The pressure at which the density of Ti2SiSnO8 (Pmmm) equals 5.159 g/cm³, to within 0.020 g/cm³, is found by calculations in VASP with PBEsol. Only the following settings are available for calculation: 0, 4, 8 and 16 GPa.

A first calculation at 0 GPa returns 4.989 g/cm³. With the value too low, the next setting is chosen on the side indicated by physics: pressure raises the density. This gives 8 GPa, with the result 5.156 g/cm³. The result lies within the tolerance, and the search stops here, after two runs.